Problem: at which biaxial strain in the (0001) plane does the minimum optical phonon frequency of Al2O3 (R-3c) reach 272.1 cm⁻¹, within 1.0 cm⁻¹? We answer this with rigid-ion Morse calculations in LAMMPS 22 Jul 2025. Calculations are available only at the following settings: -2, -1, 0, +1 and +2 %.

Starting at 0 %, the calculation yields 257.1 cm⁻¹.

One run cannot show whether to increase or decrease the setting, and the value is too low. At +1 % we obtain 249.7 cm⁻¹.

From a linear estimate based on the last two results, the target lies near -2.0 %. At -2 %, the closest setting, the result is 271.9 cm⁻¹.

Here the result meets the target within the tolerance, and the search is complete after three runs.